### Matching a set mean nearest-neighbour distance among crystals of space group P-3m1

The task is to find, among 11 crystals of space group P-3m1, one whose mean nearest-neighbour distance is 2.79 Å within 0.04 Å. Calculations use PET-OMat-S in UPET 0.3.1, one crystal at a time.

The mean atomic mass of each candidate is already known:

| candidate | mean atomic mass (u) |
|---|---|
| MnZnS2 | 46.1 |
| Hf2VO6 | 56.0 |
| K4PdPtC4 | 50.6 |
| SiGe | 50.4 |
| Al2GaH9 | 11.1 |
| BaCd2P2 | 84.8 |
| SiGe3 | 61.5 |
| Cr4Sn2CN | 58.9 |
| ScTiAl2O6 | 24.3 |
| PdPt2Sn6 | 134.3 |
| Zn2Al3 | 42.3 |

Earlier results show a pattern for crystals of space group P-3m1. Those with a higher mean atomic mass mostly also have a larger mean nearest-neighbour distance, which guides the next pick.

For K4PdPtC4, the first candidate, the result is 2.13 Å. The result falls short, so the search moves to a higher mean atomic mass: BaCd2P2 (84.8 u) yields 2.81 Å. This crystal is the one looked for, found after two runs.